Target band gap: candidates among crystals of space group I-4

Using Quantum ESPRESSO with LDA, we calculate the band gap of 11 crystals of space group I-4 one by one until one comes to 1.437 eV, within 0.200 eV. For each candidate, the volume per atom is known from earlier calculations and is shown below.

```
candidate   volume per atom (Å³)
In5As4P                   26.821
Sc2CdSe4                  27.145
HgAl2Se4                  24.392
LiGa2AgTe4                28.460
ZnAl2Se4                  22.769
AlInAg2Te4                30.558
In2CdSe4                  26.865
Hf2SiGeO8                  9.733
Zr2HfTiO8                 10.572
BPO4                      10.219
SrCaTiPtO6                11.289
```

Candidates are chosen using a trend seen in earlier results for crystals of space group I-4. Those with a larger volume per atom mostly show a smaller band gap.

The first candidate is In2CdSe4, and its band gap comes out as 0.712 eV. The value is short of the target, so we pick HgAl2Se4, whose volume per atom is smaller at 24.392 Å³. The calculation gives 1.421 eV. This is within the tolerance, so this crystal is the one sought.